Searching crystals that contain oxygen for a target elastic constant C11

We want a crystal among 10 crystals that contain oxygen whose elastic constant C11 is 103 GPa to within 10 GPa. Each candidate is calculated separately with PBEsol in CP2K.

The formation energy of every candidate is known from earlier calculations and listed below.

```
candidate         structure  formation energy (eV/atom)
KPO3                    R3m                     -2.0015
Sr3SnO                Pm-3m                     -1.5409
HfPbO3     cubic perovskite                     -2.6555
Ba3ZnO                Pm-3m                     -1.0396
BaSnO3     cubic perovskite                     -2.1815
CeO2               fluorite                     -3.4640
MgO               rock salt                     -2.7492
Ba3InO                Pm-3m                     -1.2689
Cd2SeO                P-4m2                     -0.7236
LaLuO3                 P3m1                     -3.4407
```

The choice follows a trend from earlier results for crystals that contain oxygen: where the formation energy is higher, the elastic constant C11 is mostly lower. The search starts with HfPbO3, which yields 346 GPa. The last result is above the target, so Cd2SeO follows, whose formation energy of -0.7236 eV/atom is higher. It yields 106 GPa. This crystal is the match, and the search concludes.